At which thickness of a film with (110) faces would the mean nearest-neighbour distance of Mn (fcc) come to 2.4891 Å, within 0.0008 Å? This was determined by PET-OMat-S calculations in UPET. Only the settings 5, 8.7, 12.4 and 16.1 Å were available for the runs.

The search began at 16.1 Å, which gave 2.5041 Å. A value that was too high came from the first run, which had used the setting at the end of the range. The search therefore continued with 12.4 Å on the only side left, and this run gave 2.5010 Å. The previous step moved in the right direction without reaching the target, so the search continued at 5 Å, which gave 2.4886 Å. This value was accepted as within the tolerance, which ended the search.